The task is to find a shear strain between [001] and [110] for CdTe (zinc blende). At that shear strain between [001] and [110], the minimum direct gap should be 0.544 eV, within 0.005 eV. Calculations with PBEsol in Elk 10.4.9 answer this. A separate method was used for the structures. They were relaxed with HSE06 first. The settings at which a calculation may be performed are restricted to 0, +1.5, +3 and +4.5 %.

The search begins at +3 %. There the value is 0.474 eV.

The result falls short of the target. A second run is needed to find the direction. At +4.5 % the value is 0.442 eV.

The last two runs give a straight line. That line hits the target at roughly −0.3 %. So the next run is at 0 %. It yields 0.544 eV.

The target is met within the tolerance. That ends the search after three runs.

Here are all the runs described above. They are listed in the order they were made.

```
strain (%)  minimum direct gap (eV)
3                             0.474
4.5                           0.442
0                             0.544
```